### Tuning the in-plane stress of MoP (WC type) through the biaxial strain in the (0001) plane

The in-plane stress of MoP (WC type) should come to −3.7 GPa, within 0.7 GPa. I searched for the biaxial strain in the (0001) plane that does this, using PBE in GPAW. Keep in mind that the settings are limited to -2, -1, +1 and +2 %.

First I tried +1 %. The result was 3.6 GPa. So far the value is too high. Since more stretching needs more tensile stress, the next setting should be −1 %. It gives −3.8 GPa. This lies within the tolerance of the target. The search took two runs.